Which of 8 crystals that contain yttrium has a formation energy of -1.3312 eV/atom, within 0.1000 eV/atom? We calculate the formation energy with r2SCAN in the unnamed plane-wave code, one candidate at a time.

The following table gives the known mean atomic mass for every candidate.

```
candidate           mean atomic mass (u)
Lu3YNi4Sb4 (P-43m)                 111.3
YInPt2Bi (P4/nmm)                  160.6
YNbBe2Si2 (P-3m1)                   42.7
Y3NbO7 (Pnma)                       42.9
Y2ScAlO6 (P-6m2)                    34.6
CaLiY6 (P-6m2)                      72.6
Y2Si2Se7 (C2/m)                     71.5
YCu2 (Imma)                         72.0
```

Earlier results show that, for crystals that contain yttrium, the formation energy is mostly higher where the mean atomic mass is higher. This is the rule we use to pick candidates.

The search opens with YInPt2Bi, whose calculated formation energy is -0.6062 eV/atom.

We are too high, which points to a crystal with a lower mean atomic mass. With 111.3 u, Lu3YNi4Sb4 fits, and it gives -0.9701 eV/atom.

A linear estimate from the last two results suggests a mean atomic mass of roughly 62.4 u. Y2Si2Se7, with 71.5 u, is the nearest candidate left, and its result is -1.0797 eV/atom.

That is too high, so next we take a crystal with a lower mean atomic mass: Y3NbO7, whose mean atomic mass is 42.9 u. It gives -3.6432 eV/atom.

After four runs, we have to stop here. The results and the search rule point to a mean atomic mass somewhere from 42.9 u to 71.5 u, and no candidate we have not yet tried lies in that window. The nearest we came was Y2Si2Se7's value of -1.0797 eV/atom.